The aim is to find, among 12 crystals that contain cobalt, a crystal whose density comes to 4.396 g/cm³ within 0.300 g/cm³. The density of one candidate at a time is calculated with PET-OMat-S in UPET. The following table lists the candidates together with their mean atomic masses, which were available beforehand.

| candidate | structure | mean atomic mass (u) |
|---|---|---|
| CoCu2Ag | Pmm2 | 73 |
| Co2RhIr | Cm | 103 |
| CoRu | Cm | 80 |
| NbCo4W | P-6m2 | 85 |
| Al6Co2NiCuPt2 | Pmm2 | 66 |
| Co2IrRuSi8 | R3m | 53 |
| CoP2 | P2_1/c | 40 |
| TiCoNi2Si8 | Cmmm | 37 |
| Al2Co | P-3m1 | 38 |
| CoNiPI | P3m1 | 69 |
| TaCoNiSi2 | I-4m2 | 71 |
| TiTaCo2 | P4/mmm | 87 |

In earlier results for crystals that contain cobalt, a higher density mostly appears together with a higher mean atomic mass, and the search used this relation to decide which candidates to calculate. The search begins with NbCo4W, and the calculation gives 11.474 g/cm³. Being above the target, this calls for a lower mean atomic mass. The next candidate is therefore TiCoNi2Si8, whose mean atomic mass of 37 u leads to 4.388 g/cm³. This crystal is therefore the one the search was looking for, found after two runs.